## Setting the strain normal to the plane of Si4GeSnC4 (Imm2) by variation of biaxial strain in the (001) plane

A search was made for the biaxial strain in the (001) plane that brought the strain normal to the plane of Si4GeSnC4 (Imm2) to 0.737 %, within 0.100 %, using calculations with PBE in VASP. Only the settings -2, -1, +1 and +2 % were accessible to the calculations.

At +2 %, the initial calculation yielded -1.269 %. The current value was too low, and because a crystal that is stretched in a plane usually gets thinner across it, the search turned to the side this implied. At +1 % the result was -0.640 %.

From a linear estimate based on the last two runs, the target was expected at about -1.2 %. The next run, at -1 %, gave 0.668 %. This met the target of 0.737 % within the tolerance, and no further runs were made.

The runs were made in the order shown in the table below.

\begin{tabular}{lr}
\hline
strain (\%) & normal strain (\%) \\
\hline
2 & -1.269 \\
1 & -0.640 \\
-1 & 0.668 \\
\hline
\end{tabular}